**Finding the number of layers that gives CuI (P4/nmm) a target effective electron mass**

To find the number of layers at which CuI (P4/nmm) has an effective electron mass of 0.267 mₑ (within 0.005 mₑ), I ran a series of r2SCAN+D3(BJ) calculations in GPAW 26.7.0. No settings other than 1, 2, 3 and 5 layers can be used for the runs.

At 2 layers, the calculation gives 0.289 mₑ. Because the result is too high and the trend is not yet known, I ran a second calculation at 5 layers. The result was 0.242 mₑ. The results at 2 layers and 5 layers are on either side of the target. A run at 3 layers, in between, gave 0.265 mₑ. The result is within the tolerance, which ends the search after three runs.